Target: in-plane stress of Si3GeO8 (C2) equal to -0.57 GPa, tolerance 0.06 GPa. Variable: biaxial strain in the (001) plane. Method: MACE-MPA-0. Program: MACE. Runs are available only at the following settings: -1, -0.5, +0.5 and +1 %.

First run: setting -0.5 %, result -0.27 GPa.

As more stretching needs more tensile stress, a value that is too high indicates on which side to continue. The next run uses -1 % and yields -0.55 GPa.

The tolerance is met. No further runs are made.